For Cd3PbSe4 (Cm), we search for the biaxial strain in the (100) plane that gives a band gap of 1.00 eV within 0.02 eV. The runs use LDA in VASP 6.6.1. Calculations are available only at -2.4, -1.2, 0, +1.2 and +2.4 %.

Run one uses 0 % and gives 0.91 eV.

The result is too low. To find the direction, we run at −2.4 % and obtain 1.14 eV.

The last two runs suggest, by a straight line, about −0.9 %. The closest setting we can use is −1.2 %. It yields 1.00 eV.

This value is close enough to 1.00 eV. The search is complete after three runs.